Target: mean nearest-neighbour distance of Fe2O3 (R-3c) equal to 1.852 Å ± 0.001 Å, varying the biaxial strain in the (0001) plane. Method: PBEsol, run in VASP. Only the settings -4.5, -3, -1.5 and 0 % can be computed.

Run 1: at 0 %, result 1.871 Å. The current result is too high, and stretching a crystal usually moves its atoms apart. The search therefore moves to -1.5 %. Result: 1.861 Å. The linear estimate based on the last two runs is -2.8 %. At -3 %, the nearest setting available, the result is 1.852 Å. The result lies within the tolerance, so the search ends here.